The question is which of 10 films that contain zinc has an electron affinity of 6.167 eV, within 0.100 eV. We calculate the electron affinity with PBE+D3(BJ) in SIESTA, one candidate at a time. Before these calculations, the structures had already been relaxed with PBEsol.

For each candidate, the band gap is known from previous calculations, as listed below.

```
candidate,crystal structure,film,band gap (eV)
MgZnO2(11-20),R3m,4.9 Å,2.21
ZnTe(10-10),wurtzite,3.7 Å,2.64
ZnCdHg4Se6(010),Cm,6.4 Å,1.34
MgZn3S4(100),Pmn2_1,3.8 Å,3.71
Mg3ZnSe4(11-20),R-3m,7.6 Å,1.36
ZnSnO3(001),C2/m,17.7 Å,1.34
ZnSb2O6(001),P4_2/mnm,18.7 Å,0.62
ZnGa2S4(101),I-42m,4.6 Å,2.12
MgZn2CdO4(010),Cm,6.6 Å,1.60
MgZnSeS(11-20),R3m,6.0 Å,2.78
```

Among films that contain zinc, a larger band gap has mostly gone together with a smaller electron affinity in earlier results. That trend helps decide which candidate to try next.

A first run for ZnGa2S4(101) yields 3.979 eV.

The result is below the target, which points to a crystal with a smaller band gap. Next is ZnSb2O6(001) (0.62 eV), giving 6.217 eV.

This crystal is the one we were looking for, so the search stops here.